Our goal is a crystal with a change in volume per atom of 0.578 %, within 0.090 %, chosen from 10 point defects in crystals that contain hafnium. The calculations use r2SCAN+D3(BJ) in VASP 6.6.1, and we run them for one candidate at a time. Before we begin, it helps to look at the distance to the site's neighbours of each candidate. The values come from earlier calculations and are shown below.

```
candidate,crystal structure,defect,mean distance to neighbours (Å)
HfNbS4,P-3m1,25% Bi,3.0188
HfTiTe2Se2,Pm,"Sb-doped, cell of 24 atoms",2.8546
HfTeS,P3m1,"P-doped, cell of 27 atoms",2.5061
Hf2TaSnS8,P3m1,"La-doped, cell of 48 atoms",2.7404
Hf2Sn2Se5S3,Pm,"Cl-doped, cell of 24 atoms",2.7422
ZrHf2S6,P-3m1,"Cl-doped, cell of 36 atoms",2.6705
ZrHfTeS3,P3m1,"V-doped, cell of 24 atoms",2.4490
HfS2,CdI2 type,"Cl-doped, cell of 27 atoms",2.6694
ZrHfTe2S2,Pm,12.5% As,2.6044
Zr2Hf3Te5S5,P3m1,25% Sc,2.4898
```

Earlier results for point defects in crystals that contain hafnium show that those with a larger distance to the site's neighbours mostly have a larger change in volume per atom as well. We can use this to guide our choice among the candidates.

To begin, we calculate V-doped ZrHfTeS3 and obtain a change in volume per atom of −3.128 %. Since the value is too low, a crystal with a larger distance to the site's neighbours is chosen next. This is Cl-doped ZrHf2S6, with 2.6705 Å, and it gives −0.175 %. The last two results define a straight line, and that line meets the target at a distance to the site's neighbours of about 2.7270 Å. Of the remaining candidates, La-doped Hf2TaSnS8, with 2.7404 Å, is the best match. It gives 1.634 %. The search has now run its course without finding the crystal it was looking for. Based on the results and the rule we followed, the distance to the site's neighbours of that crystal should lie between 2.6705 Å and 2.7404 Å. The remaining candidates all lie outside this range. For reference, the closest result was that of Cl-doped ZrHf2S6, at −0.175 %.